For Y2O3 (P-3m1), which pressure gives a band gap of 4.25 eV, within 0.01 eV? Each run is a PBE+SOC calculation in FLEUR. The crystal structures were relaxed beforehand with a different method, PBE. Only the following settings are available: 0, 2.5, 5 and 10 GPa.

Start at 0 GPa. Result: 4.16 eV. A value that is too low at an end setting leaves one direction open. The search takes that direction. 2.5 GPa gives 4.20 eV. A straight line through the last two runs reaches the target at about 5.6 GPa. The nearest available setting is 5 GPa. It gives 4.23 eV. Not far enough yet. Continuing in the same direction, the run at 10 GPa gives 4.28 eV. The search ends without a match. The target 4.25 eV falls between the results for 5 GPa and 10 GPa, two neighbouring settings. Neither lies within the tolerance. 5 GPa comes closest, at 4.23 eV. Linear interpolation puts the target near 7.0 GPa.